To find the strain along [1-100] under uniaxial stress that brings the mean nearest-neighbour distance of Ga2O3 (R-3c) to 1.922 Å (within 0.001 Å), I ran a series of PBEsol calculations with the unnamed code. The choice is limited to 0, +1.5, +3 and +4.5 %, so any answer has to be one of those.

At 0 % the result is 1.931 Å. Too high on the first try, and that try was already at one end of the range. So the remaining candidates all lie on one side, and the next run uses +1.5 %, giving 1.928 Å. Drawing a straight line through the last two points puts the target near +4.5 %. The closest setting I can use is +4.5 %, and it gives 1.922 Å. That is within the tolerance, so the search stops here.